Among 13 crystals with the Heusler structure, one is sought whose maximum atomic spin moment equals 1.97 μB to within 0.10 μB. Calculations with LDA in GPAW are made for a single candidate at a time.

Earlier calculations give the following values of volume per atom for the candidates.

| candidate | volume per atom (Å³) |
|---|---|
| MnGa2Co | 11.60 |
| MnAlFe2 | 10.65 |
| MnCrGe2 | 12.26 |
| MnAu2Sn | 17.40 |
| GaFeCo2 | 10.91 |
| VGaPt2 | 14.26 |
| MnAlPd2 | 13.72 |
| FeIr2Sn | 14.56 |
| TiGaFe2 | 11.59 |
| Mn2AuPd | 14.59 |
| MnAlAu2 | 15.21 |
| MnCrAl2 | 12.49 |
| FeRu2Sn | 14.11 |

Among crystals with the Heusler structure, a larger volume per atom has mostly gone with a larger maximum atomic spin moment in earlier results. This trend is used to choose which candidate to try.

Starting with MnAlAu2 gives a maximum atomic spin moment of 3.42 μB. With the value above the target, a candidate with a smaller volume per atom is needed, and MnCrAl2 (12.49 Å³) gives 2.05 μB. With this the search is complete after two runs: this is the crystal required.